Choosing the pressure that gives TiNbCl6 (Fm-3m) a target mean nearest-neighbour distance

The mean nearest-neighbour distance of TiNbCl6 (Fm-3m) is to be brought to 2.3433 Å, within 0.0030 Å, by choosing the pressure. Calculations use PBEsol in VASP. Only the settings 0, 1, 2 and 4 GPa are available for calculation.

A first calculation at 0 GPa gives 2.3706 Å. The last result was too high. The relevant physical fact is that pressure usually brings the atoms closer together. Accordingly, 2 GPa was chosen next. This run gave 2.3428 Å. This is within the tolerance. The search is complete. Interpolation between the runs puts exactly 2.3433 Å at about 1.96 GPa.